### Finding the biaxial strain in the (001) plane at which Co2Ni3Si10 (C2/m) reaches a chosen density

For Co2Ni3Si10 (C2/m), the question is what biaxial strain in the (001) plane gives a density of 4.99 g/cm³, within 0.01 g/cm³. Runs at different settings were calculated in VASP 6.6.1 with PBE. No settings other than -2, -1, 0, +1 and +2 % can be used in the calculations.

The search starts at 0 %, where the result is 4.88 g/cm³. Because stretching a crystal usually lowers its density, and the value at this point is too low, it makes sense to move to −1 %. This run gave 4.94 g/cm³.

The last two results suggest, using a straight line, that the target lies at about −1.8 %. The run at −2 %, the nearest available setting, gives 4.99 g/cm³. This meets the target of 4.99 g/cm³ within the tolerance, and the search ends.